# Picking a crystal from crystals of three elements by its formation energy

The task is to pick out, among 12 crystals of three elements, one with a formation energy of -0.8195 eV/atom, within 0.1000 eV/atom. Each candidate is calculated in turn with PBEsol in VASP.

Earlier calculations already provide the mean nearest-neighbour distance of each candidate, listed in the table below.

| candidate | mean nearest-neighbour distance (Å) |
|---|---|
| YZrN2 (R-3m) | 2.3144 |
| NaAuO2 (P-3m1) | 2.2965 |
| Mg4Ta2O9 (P321) | 1.9290 |
| Zn2HgS3 (I-4m2) | 2.3630 |
| Hf2SnO6 (P-3m1) | 2.1723 |
| LiBiCl6 (R-3) | 2.5179 |
| LuSc3N (Pm-3m) | 2.4665 |
| GaIr2Ge (P2_1/c) | 2.4989 |
| Mg2SiO4 (Pbam) | 1.8691 |
| KScO2 (R-3m) | 2.2810 |
| Pd8Si7Ge (Pm) | 2.4394 |
| In4GeO8 (C2/m) | 2.0086 |

Among crystals of three elements, the mean nearest-neighbour distance and the formation energy tend to rise together in earlier results, so a larger mean nearest-neighbour distance points to a higher formation energy. This helps decide where to look. The search starts with Mg4Ta2O9, which gives -2.7951 eV/atom. That is too low, so the next candidate should have a larger mean nearest-neighbour distance: YZrN2, with 2.3144 Å. It gives -1.9662 eV/atom. Since the value is below the target, the search moves to a crystal with a larger mean nearest-neighbour distance, namely LiBiCl6 (2.5179 Å), which gives -0.8427 eV/atom. With that, the target of -0.8195 eV/atom is met within the tolerance, and the search has found its crystal after three runs.